To identify which of 8 crystals with the cubic Laves structure has a Grüneisen parameter of 1.54, within 0.02, candidates are calculated singly with PBEsol in VASP.

The Debye temperature of each candidate is known from earlier calculations and is listed below.

```json
[
  {"candidate": "HfW2", "elastic Debye temperature (K)": 307.85},
  {"candidate": "YNi2", "elastic Debye temperature (K)": 354.91},
  {"candidate": "YRh2", "elastic Debye temperature (K)": 358.02},
  {"candidate": "ScAl2", "elastic Debye temperature (K)": 614.78},
  {"candidate": "ZrV2", "elastic Debye temperature (K)": 194.16},
  {"candidate": "LaNi2", "elastic Debye temperature (K)": 260.42},
  {"candidate": "YAl2", "elastic Debye temperature (K)": 485.08},
  {"candidate": "ScNi2", "elastic Debye temperature (K)": 448.18}
]
```

The choice of candidates follows a trend seen in earlier results for crystals with the cubic Laves structure, where a higher Debye temperature mostly goes with a smaller Grüneisen parameter.

The calculation for ScNi2, chosen first, gives a Grüneisen parameter of 1.73.

Too high. Moving to a higher Debye temperature, the next candidate is ScAl2 (614.78 K), with a result of 1.53.

This lies inside the tolerance, which identifies this crystal as the one sought.